### Which of the crystals of two elements has the wanted minimum direct gap

Here we look for a crystal among 12 crystals of two elements with a minimum direct gap of 0.83 eV, within 0.09 eV, calculating the minimum direct gap with PBE+D2 in Quantum ESPRESSO candidate by candidate. All calculations start from structures that had already been relaxed with PBE+D3(BJ).

The mean atomic mass of each candidate is already known and listed below.

| candidate | structure | mean atomic mass (u) |
|---|---|---|
| Nb2O5 | C2/c | 38 |
| SiC | P6_3/mmc | 20 |
| SiS2 | Ibam | 31 |
| MoS2 | R3m | 53 |
| GaCl | R-3m | 53 |
| Sb2Se3 | Pnma | 96 |
| SnS2 | P6_3mc | 61 |
| Sc2Te3 | R-3m | 95 |
| SiC | P6_3mc | 20 |
| MoS2 | P6_3/mmc | 53 |
| ZrS2 | P4_2/nmc | 52 |
| ZrS2 | I4_1/amd | 52 |

Among crystals of two elements, a higher mean atomic mass has mostly gone with a smaller minimum direct gap in earlier results. That is a useful guide for picking the next candidate.

The first candidate is SiC (P6_3mc), and its minimum direct gap comes out as 3.14 eV.

Since the result is above the target, a crystal with a higher mean atomic mass comes next. Sc2Te3, at 95 u, gives 0.95 eV.

That is above the target. Next comes Sb2Se3, with a higher mean atomic mass of 96 u, and it gives 0.82 eV.

This crystal is within the tolerance, and the search is complete.